Target: formation energy = -1.64 eV/atom ± 0.10 eV/atom. Candidates: 11 crystals that contain titanium. Method: PBE in Quantum ESPRESSO 7.5, one candidate per run. Values of mean nearest-neighbour distance for the candidates, from earlier calculations:

| candidate | structure | mean nearest-neighbour distance (Å) |
|---|---|---|
| HfTi3NbN5 | R3m | 2.16 |
| TiAlCoCu | P4mm | 2.52 |
| Ti4Al7Co | Imm2 | 2.72 |
| Ti7CN6 | R-3m | 2.12 |
| HfTiO4 | P2/c | 1.96 |
| Ti2CO | R-3m | 2.13 |
| Zr3TiO8 | Amm2 | 2.01 |
| Ti2InS3 | P-3m1 | 2.61 |
| Ti7NbC4 | R3m | 2.11 |
| TiVWN3 | Amm2 | 2.12 |
| TiSiO4 | P4_122 | 1.69 |

Among crystals that contain titanium, a larger mean nearest-neighbour distance has in earlier results mostly gone with a higher formation energy. The choice of candidates follows this rule.

Run 1: HfTiO4, -3.29 eV/atom. The result falls short of the target. The next candidate has a larger mean nearest-neighbour distance: Ti2InS3 (2.61 Å), giving -1.11 eV/atom. From a straight line through the two latest results, the mean nearest-neighbour distance sought is about 2.45 Å, so TiAlCoCu, whose mean nearest-neighbour distance of 2.52 Å is nearest among those remaining, is calculated next. It gives -0.34 eV/atom. The result for TiAlCoCu runs counter to the expected trend and moves away from the target, which shows that more than the mean nearest-neighbour distance is involved. Further candidates are calculated. Since the value lies above the target, HfTi3NbN5 is chosen for its smaller mean nearest-neighbour distance of 2.16 Å. It yields -1.58 eV/atom. The tolerance is met, and this crystal is the one looked for. The search took four runs.